For MnBr2 (C2/m), we look for the pressure that brings the lattice parameter a to 6.480 Å, allowing a tolerance of 0.004 Å. Each run is a vdW-DF-C09 calculation in SIESTA. The settings open to us are limited to 0, 0.5, 1 and 1.5 GPa, so only these can be considered.

We begin at 1.5 GPa, which gives 6.453 Å.
The result is too low. Physics helps with the next choice here: pressure usually shortens the lattice parameters. Following this, we move to 0.5 GPa, which gives 6.506 Å.
A linear estimate from the last two runs points to about 0.99 GPa. The nearest setting we can use is 1 GPa, and it gives 6.479 Å.
Since this falls within the tolerance, the search ends after three runs.